Goal: a lattice parameter a of 3.0594 Å for HfTiO4 (Pmn2_1), within 0.0030 Å, by adjusting the pressure. Calculations: PBE, VASP. I have 0, 5, 10 and 20 GPa to choose from when setting up runs, and nothing in between.

First run: 0 GPa, result 3.1178 Å.

The result so far is too high. Since pressure usually shortens the lattice parameters, I moved to 5 GPa, which gives 3.1023 Å.

The linear estimate from the last two points is about 18.8 GPa. I ran the closest available setting, 20 GPa, and got 3.0577 Å.

This lies within the tolerance, which ends the search after three runs.